At which biaxial strain in the (111) plane does the density of LiHgP (half-Heusler) reach 6.492 g/cm³, within 0.010 g/cm³? I answered this with PBE calculations in Quantum ESPRESSO 7.5. I have 0, +1, +2 and +3 % to choose from when setting up runs, and nothing in between.

At 0 % the result is 6.778 g/cm³. The result so far is too high. Since stretching a crystal usually lowers its density, I moved to +2 %, which gives 6.587 g/cm³. The linear estimate from the last two points is about +3.0 %. I ran the closest available setting, +3 %, and got 6.495 g/cm³. That is within the tolerance, so the search ends here.